The goal was to find, among 11 films that contain gallium, a crystal with an ionisation energy of 6.102 eV, give or take 0.050 eV. Candidates were calculated one by one with LDA in VASP.

The table below shows the mean nearest-neighbour distance for every candidate, taken from earlier calculations.

```
candidate        crystal structure                   film  mean nearest-neighbour distance (Å)
GaInAsP(11-20)                 R3m                  8.1 Å                                2.408
GaAl3As4(010)                   Cm                  8.0 Å                                2.410
Li3AlGa2O6(100)               C2/m                 12.9 Å                                1.919
AlGa4P5(11-20)                 R3m                  3.8 Å                                2.267
Ga3B2N5(110)                     –  8 Å, B at the surface                                1.699
MgGaInO4(11-20)                R3m                  5.0 Å                                1.927
GaSb(110)              zinc blende                 12.8 Å                                2.614
GaAlN2(11-20)                 P3m1                  6.2 Å                                1.833
AlGaSbAs(11-20)                R3m                  8.3 Å                                2.473
Sc3Ga2N5(100)                 C2/m                  7.0 Å                                2.016
GaInBiAs(11-20)               P3m1                  8.7 Å                                2.531
```

Earlier results for films that contain gallium showed that those with a larger mean nearest-neighbour distance mostly had a lower ionisation energy, and this guided the choice.

The calculation for AlGaSbAs(11-20), the first candidate, gave 5.092 eV.

Too low, and the search moved to a smaller mean nearest-neighbour distance, choosing Li3AlGa2O6(100) (1.919 Å), which gave 5.499 eV.

With the result too low, the next pick was Ga3B2N5(110), whose mean nearest-neighbour distance was smaller at 1.699 Å. It gave 6.237 eV.

Joining the last two results with a straight line suggested a mean nearest-neighbour distance near 1.739 Å. GaAlN2(11-20), at 1.833 Å, was the nearest remaining choice and gave 6.078 eV.

With that result, the search had found its crystal after four runs.